**NiCu (R-3m): matching a target mean nearest-neighbour distance through the pressure**

The task was to find the pressure that brought the mean nearest-neighbour distance of NiCu (R-3m) to 2.4604 Å, within 0.0009 Å. Each run was a PBEsol calculation done in the unnamed code. We could only run calculations at 0, 1.5, 3 and 4.5 GPa, so we limited the search to these settings.

We started at 0 GPa and got 2.4720 Å.

At this point the value was too high. We knew that pressure usually brings the atoms closer together, so we chose 3 GPa as the next setting, on the side that this pointed to. It gave 2.4603 Å.

This met the target of 2.4604 Å within the tolerance, so we stopped.